A target c-axis lattice thermal conductivity at 300 K of 192 W/(m K), with a tolerance of 1 W/(m K), is set for SiC (P3m1). The required strain along [1-100] under uniaxial stress is located by calculations with PBEsol in VASP 6.6.1. Calculations can be carried out at -2, -1, 0, +1 and +2 % and at no other settings.

A value of 204 W/(m K) results from the initial run at 0 %. This is too high, and one run does not show which way to go, so a second run is made at -2 %. It gives 218 W/(m K). The last two runs, joined by a straight line, point to about +1.7 %. The nearest setting that can be used is +2 %, where 192 W/(m K) is found. The target of 192 W/(m K) is thereby met within the tolerance. No further runs are needed.

The runs described above are collected in the following table in chronological order.

| strain (%) | c-axis lattice thermal conductivity at 300 K (W/(m K)) |
|---|---|
| 0 | 204 |
| -2 | 218 |
| 2 | 192 |